Question: at which pressure does the volume per atom of TiAlBi2O6 (Fm-3m) come to 11.19 Å³, within 0.03 Å³? I answer it with PBE calculations in VASP. Runs are possible at 0, 3, 6 and 9 GPa only.

At 0 GPa the result is 11.70 Å³. Current result: too high. Because pressure lowers the volume per atom, the next setting is 3 GPa. It gives 11.52 Å³.

From a straight line through the last two runs: about 8.5 GPa. Next run at 9 GPa, the closest I can use. Result: 11.19 Å³. This result is within the tolerance, so no further runs are needed.

Below are all runs, in the order in which I ran them.

| pressure (GPa) | volume per atom (Å³) |
|---|---|
| 0 | 11.70 |
| 3 | 11.52 |
| 9 | 11.19 |